Aim: to find the pressure at which the mean nearest-neighbour distance of TiSnPb2O6 (P4/mmm) reaches 2.150 Å, within 0.002 Å. Method: PBE calculations in CP2K 2026.2. No setting other than 0, 3, 6 and 12 GPa can be used in the runs.

At 0 GPa the first result is 2.163 Å. The current result is too high. It is known that pressure usually brings the atoms closer together, so the search moves to 3 GPa, where the value is 2.151 Å. This meets the target of 2.150 Å within the tolerance, and the search stops here.